Target: a volume per atom of 10.816 Å³ for MgZnO2 (P-6m2), within 0.020 Å³. Setting varied: pressure. Method: rigid-ion Morse in LAMMPS. Keep in mind that the calculations are available at 0, 1.5, 3 and 4.5 GPa and at no other settings.

A first calculation at 0 GPa returns 11.015 Å³.

The current value is too high, and pressure lowers the volume per atom. This points to 3 GPa as the next setting. The run gives 10.803 Å³.

That meets the target within the tolerance, which ends the search after two runs.

For reference, interpolating between the runs puts exactly 10.816 Å³ at about 2.82 GPa.